At what share of Ge replaced by Si does the lattice parameter b of ZrGe3O8 (P2/m) come to 2.8649 Å, within 0.0080 Å? The runs below, done with PBEsol in VASP, answer this. I should say that runs are possible at 0, 33.3, 66.7 and 100 % and at nothing in between.

Starting at 33.3 %, the result was 2.9279 Å. That is too high, and from one run alone it isn't clear which way to go, so the second run was at 66.7 %. It gave 2.8700 Å. This result is close enough to 2.8649 Å, so no further runs are needed. The search took two runs in total.